# Adjusting number of layers to reach a target ionisation energy in SnSe2 (CdI2 type)

The question is at which number of layers the ionisation energy of SnSe2 (CdI2 type) reaches 5.95 eV, within 0.01 eV. We answer it with PBE+D3 calculations in PySCF. Structural relaxation was done separately, with PBE+D3(BJ), ahead of the calculations reported here. Only the settings 1, 2, 3 and 5 layers can be used here, so any value in between has to be judged from these runs.

The first run, at 1 layer, gives 6.12 eV.
Starting from an extreme setting, the first result was too high. Settings on that side are exhausted by definition, so we move inward to 3 layers. The result there is 6.04 eV.
We moved toward the target but did not reach it, so we continue to 5 layers. The result is 5.95 eV.
That result is close enough to the target, and the search ends.